For MgSe (zinc blende), the thickness of a film with (110) faces is to be found at which the electron affinity equals 3.365 eV within 0.010 eV. To this end, a series of calculations is performed in VASP 6.6.1 with PBEsol. Runs were possible at 4.2, 8.4, 12.6 and 16.8 Å only, and the discussion below is confined to these settings.

The first calculation, at 8.4 Å, gives 3.549 eV.

The value lies above the target. To establish the direction of the dependence, the calculation is repeated at 4.2 Å, where the result is 3.371 eV. The deviation from the target is within the tolerance. The search is accordingly complete after two runs.